It is asked which of 14 crystals of space group P-6m2 has a formation energy of -0.627 eV/atom, within 0.100 eV/atom. The formation energy is calculated with MACE-MPA-0 in MACE for one candidate at a time. For each candidate, the mean nearest-neighbour distance has already been calculated. The values are given below.

| candidate | mean nearest-neighbour distance (Å) |
|---|---|
| SrCaPt2O6 | 2.179 |
| V3Fe3Sn2 | 2.527 |
| SrCaO2 | 2.501 |
| ZrFe6Si5Ge | 2.416 |
| In2CdGeO6 | 2.015 |
| MgScAu6 | 2.934 |
| TiMo2N3 | 2.159 |
| Al2CuAgO4 | 1.936 |
| La2LuAlO6 | 2.106 |
| ZnGa2SnO6 | 2.010 |
| Fe2CoPt | 2.544 |
| MnCo3 | 2.464 |
| Al6CuIr | 2.506 |
| Mg2Cu4SiSn | 2.463 |

In earlier results for crystals of space group P-6m2, the formation energy mostly rises with the mean nearest-neighbour distance, a larger mean nearest-neighbour distance going with a higher formation energy. This trend guides the selection. The calculation is first performed for Al2CuAgO4, yielding a formation energy of -2.150 eV/atom. To raise the result, a crystal with a larger mean nearest-neighbour distance is required, and SrCaPt2O6, with 2.179 Å, is selected. It gives -1.512 eV/atom. If the last two results are joined by a straight line, the target corresponds to a mean nearest-neighbour distance of about 2.516 Å. Among the remaining crystals, Al6CuIr, at 2.506 Å, lies nearest. It yields -0.296 eV/atom. From a straight line through the two most recent results, a mean nearest-neighbour distance of about 2.417 Å is expected to meet the target. The next candidate is ZrFe6Si5Ge, whose mean nearest-neighbour distance of 2.416 Å comes closest, and the result is -0.443 eV/atom. The search closes without a crystal being identified. From the values computed so far and from the guiding rule, a mean nearest-neighbour distance between 2.179 Å and 2.416 Å is indicated for the sought crystal. No candidate that remains untried lies within this range. The nearest value, -0.443 eV/atom, was found for ZrFe6Si5Ge.